To find the biaxial strain in the (111) plane giving AlFe3 (Fm-3m) a net spin moment per atom of 1.380 μB (tolerance 0.005 μB), a series of PBEsol+SOC calculations was run in VASP. Geometry relaxation had been carried out with PBEsol and was not repeated here. Settings other than -2, -1, 0, +1 and +2 % cannot be run.

At +1 %, the calculated value is 1.467 μB. This is above the target. Since one run does not show which direction to take, a second run is made at -1 %. It gives 1.417 μB. A straight line through the last two points meets the target at about -2.5 %, so the next run is at -2 %, the nearest available setting. It gives 1.382 μB. The deviation from the target is within the tolerance, which ends the search.